Calculations with PBE, run in CP2K, are used to find the biaxial strain in the (001) plane that gives TaNbN2 (Imm2) a volume per atom of 11.121 Å³ within 0.020 Å³. Runs can be carried out at the following settings only: 0, +0.8, +1.6 and +2.4 %.

A first run is made at 0 %. It gives 10.876 Å³.

The value obtained is too low. Physically, stretching a crystal usually gives it more volume. The search accordingly proceeds to +1.6 %, with a result of 11.133 Å³. The result lies within the tolerance of the target value, so the search is complete after two runs.